Here we search 14 crystals that contain carbon for one with a bulk modulus of 239.53 GPa, accepting a deviation of 8.00 GPa. The calculations, made one candidate at a time, use PET-OMat-S in UPET.

The table below lists the formation energy of each candidate, as known from earlier calculations.

| candidate | formation energy (eV/atom) |
|---|---|
| Ti3V3C2N4 (C2/m) | −1.1818 |
| Hf6C5N (C2/m) | −1.1899 |
| TaNbCN (P6_3mc) | −0.8210 |
| LaNbC2 (R-3m) | −0.1547 |
| Si3GeC2 (P6_3mc) | 0.1842 |
| TaVCN (P3m1) | −0.7262 |
| Zn2CdC3N6 (C2/m) | −0.0483 |
| Ta5NbC3N3 (Imm2) | −0.7321 |
| GaCd3C (Pm-3m) | 0.7150 |
| Si3Ge2C3 (Fmm2) | 0.2783 |
| HfVWC2 (R3m) | −0.4512 |
| TiTa8AlC6 (P-6m2) | −0.5800 |
| Nb3CN2 (C2/m) | −0.8293 |
| NbSi2C3 (I-4m2) | 0.0629 |

Earlier results for crystals that contain carbon show that those with a higher formation energy mostly have a lower bulk modulus. We use this trend to guide our choice.

1. To begin with, we calculate NbSi2C3 and find a bulk modulus of 190.97 GPa.
2. We are below the target, so we look for a lower formation energy. The choice falls on LaNbC2, with −0.1547 eV/atom, which gives 169.79 GPa.
3. Here the rule of thumb fails: the result for LaNbC2 is further from the target. The formation energy is a useful guide, but not a complete one. Since the value is too low, the next candidate should have a lower formation energy. We take TaVCN (−0.7262 eV/atom) and find 313.98 GPa.
4. A straight line through the last two results places the target at a formation energy of about −0.4311 eV/atom. Of the remaining candidates, HfVWC2 comes nearest, with −0.4512 eV/atom, and it gives 232.65 GPa.

This crystal therefore meets the target of 239.53 GPa, and the search is complete. It took four runs.